Tuning the volume per atom of Au3Pt (Cu3Au type) through the strain along [111] under uniaxial stress

The question addressed by these MACE-MPA-0 calculations in MACE 0.3.16 is at which strain along [111] under uniaxial stress the volume per atom of Au3Pt (Cu3Au type) equals 17.463 Å³, within a tolerance of 0.004 Å³. Only the settings -1, -0.5, 0, +0.5 and +1 % were available for the runs.

Starting from -0.5 %, the first result is 17.395 Å³.

At this point the result is too low. It is known that stretching a crystal usually gives it more volume. This points the search toward 0 %, where the value is 17.415 Å³.

A straight line through the last two runs reaches the target at about +1.20 %. The nearest available setting is +1 %, which gives 17.462 Å³.

The value is close enough to the target, and the search ends after three runs.